## Matching a target surface energy among films with (11-20) faces

Which of 9 films with (11-20) faces has a surface energy of 0.233 J/m², within 0.040 J/m²? The surface energy is calculated for one candidate at a time with MACE-MPA-0 in MACE. For each candidate, the mean nearest-neighbour distance is already known from earlier calculations. The values follow.

| candidate | crystal structure | film | mean nearest-neighbour distance (Å) |
|---|---|---|---|
| RuBiO3(11-20) | R3c | 8.7 Å | 2.07 |
| HfTiC2(11-20) | R-3m | 9.6 Å | 2.11 |
| ZnHg2SeS2(11-20) | P3m1 | 6.2 Å | 2.47 |
| AlInSbAs(11-20) | R3m | 5.9 Å | 2.66 |
| MgGeN2(11-20) | P3m1 | 16.0 Å | 1.88 |
| Al2PN(11-20) | R3m | 8.6 Å | 1.99 |
| SnPb(11-20) | R-3m | 6.8 Å | 3.18 |
| BaTiNi2Sb2(11-20) | R3m | 8.5 Å | 2.55 |
| Al2O3(11-20) | R3m | 6.1 Å | 1.79 |

The candidates are films with (11-20) faces. In earlier results for such crystals, a larger mean nearest-neighbour distance mostly went with a lower surface energy. This rule guides the search.

1. The first calculation, for HfTiC2(11-20), gives 3.214 J/m².
2. The result is above the target, so a crystal with a larger mean nearest-neighbour distance comes next. This is SnPb(11-20), with 3.18 Å. Its result is 0.238 J/m².

Its value meets the target of 0.233 J/m². This is the crystal that was looked for.